Using HSE06@PBE in GPAW, I look for the strain along [001] under uniaxial stress at which ZnSiO3 (Ibam) reaches a band gap of 5.274 eV, within 0.008 eV. All calculations start from structures relaxed with PBE. Runs are available at -1.2, 0, +1.2 and +2.4 % and at no other settings.

I start at 0 % and obtain 5.293 eV. That is too high, and one run does not show which way to go, so I try −1.2 %. It gives 5.328 eV. From a straight line through the last two points, the target lies at roughly +0.7 %. I use +1.2 % and get 5.251 eV. The search ends without a match. Results for 0 % and +1.2 %, adjacent settings, fall on either side of 5.274 eV, and both are outside the tolerance. 0 % comes closest at 5.293 eV. Interpolating linearly between them, I estimate the target setting at about +0.5 %.